The question here is which strain along [0001] under uniaxial stress gives SiGe (P-3m1) a volume per atom of 21.616 Å³, within 0.030 Å³. I calculated it with PBEsol in Quantum ESPRESSO. I have 0, +1.2, +2.4 and +3.6 % to choose from when setting up runs, and nothing in between.

At 0 % the result is 21.263 Å³.

The result so far is too low. Since stretching a crystal usually gives it more volume, I moved to +1.2 %, which gives 21.444 Å³.

From a linear estimate over the last two runs, the target should be near +2.3 %. The nearest setting I can use is +2.4 %: 21.636 Å³.

This meets the target of 21.616 Å³ within the tolerance, and I stopped after three runs.